Mg2TeS (P4/mmm): matching a target lattice parameter c by varying the pressure

The task was to set the pressure so that Mg2TeS (P4/mmm) had a lattice parameter c of 5.53 Å, within 0.01 Å. Calculations with r2SCAN in VASP answered it. The available settings were 0, 2, 4 and 8 GPa. No others could be used.

First we tried 0 GPa. That gave 5.59 Å.

We had a value that was too high. The physics was clear: pressure usually shortens the lattice parameters. So 2 GPa came next. Its result was 5.53 Å. That met the tolerance. The search was over after two runs.